# Screening crystals of space group Cm by formation energy

We have 9 crystals of space group Cm and want the one whose formation energy is -1.346 eV/atom, give or take 0.050 eV/atom. Using LDA in SIESTA 5.4.2, we compute the formation energy candidate by candidate. For reference, these are the mean nearest-neighbour distances of the candidates from earlier calculations.

| candidate | mean nearest-neighbour distance (Å) |
|---|---|
| MgZn6CdO8 | 1.961 |
| AlGa4Sb2P3 | 2.401 |
| AlIn5Sb4As2 | 2.644 |
| GaIn4Sb3P2 | 2.573 |
| Sc4Te5Se | 2.732 |
| Ta5NbN3 | 2.125 |
| Al2In4As3P3 | 2.483 |
| Ga3AlAs4 | 2.441 |
| Al2GaInN4 | 1.917 |

The choice is guided by earlier results for crystals of space group Cm, in which those with a larger mean nearest-neighbour distance mostly have a higher formation energy. Our first calculation, for MgZn6CdO8, gives -1.817 eV/atom. The value is too low. Going to a larger mean nearest-neighbour distance, the next candidate is Ta5NbN3 at 2.125 Å, giving -1.354 eV/atom. That is within the tolerance, so the search is over.